Among 12 crystals that contain carbon, a crystal with a density of states near the Fermi level of 0.164 states/eV per atom, within 0.020 states/eV per atom, was sought. Candidates were calculated one after another with vdW-DF-cx in VASP 6.6.1. Relaxation of the crystal structures had been carried out beforehand with PBEsol. The search made use of the mean atomic mass, known for every candidate, as listed in the following table.

| candidate | structure | mean atomic mass (u) |
|---|---|---|
| NaAgB2C2 | P-3m1 | 29.42 |
| SnC7 | Cm | 25.35 |
| LaC2 | I4/mmm | 54.31 |
| CuAgB2C2 | P-3m1 | 36.18 |
| Zr3C2 | P6_3/mmc | 59.54 |
| Ta2NbPC2 | Pm | 84.97 |
| InAgB2C2 | P-3m1 | 44.72 |
| Ta3C2 | P6_3/mmc | 113.37 |
| Si4GeC | P3m1 | 32.83 |
| Si4Ge3C | Amm2 | 42.78 |
| LuC2 | I4/mmm | 66.33 |
| YC2 | I4/mmm | 37.64 |

In selecting candidates, I relied on the trend found earlier for crystals that contain carbon: those with a higher mean atomic mass mostly showed a higher density of states near the Fermi level.

The calculation for Si4Ge3C, the first candidate, gave 0.128 states/eV per atom. To bring the value up, the search moved to a higher mean atomic mass: InAgB2C2, with 44.72 u, gave 0.176 states/eV per atom. This crystal therefore matched the target of 0.164 states/eV per atom, and the search was complete after two runs.